# Finding the strain along [1-100] under uniaxial stress that gives ZnGeO3 (R-3) a target volume per atom

I look for the strain along [1-100] under uniaxial stress at which the volume per atom of ZnGeO3 (R-3) comes to 10.43 Å³, within 0.01 Å³, using PBE in VASP 6.6.1. The available settings are -2, -1, 0, +1 and +2 %, and I have no runs between them.

The first run, at 0 %, gives 10.35 Å³.

Because stretching a crystal usually gives it more volume and the current value is too low, the next setting to try is +1 %. It gives 10.39 Å³.

A linear estimate from the last two runs puts the target near +2.0 %, so I run at +2 %, the closest available setting. It gives 10.44 Å³.

It meets the target of 10.43 Å³ within the tolerance, so I made no further runs.